On the biaxial strain in the (0001) plane required for a given mean nearest-neighbour distance of Ca2BrN (R-3m)

The task is to find the biaxial strain in the (0001) plane at which the mean nearest-neighbour distance of Ca2BrN (R-3m) reaches 2.5991 Å, within 0.0010 Å. This is answered by calculations with PBEsol in ABINIT 10.8.3. Runs are possible at 0, +0.75, +1.5 and +2.25 %, and at no intermediate or other setting.

A first run is made at 0 %. It gives 2.5888 Å.

The current value is too low. It is known that stretching a crystal usually moves its atoms apart, so the search continues with +0.75 %, which yields 2.5985 Å. This lies within the tolerance of the target value, and no further runs are needed.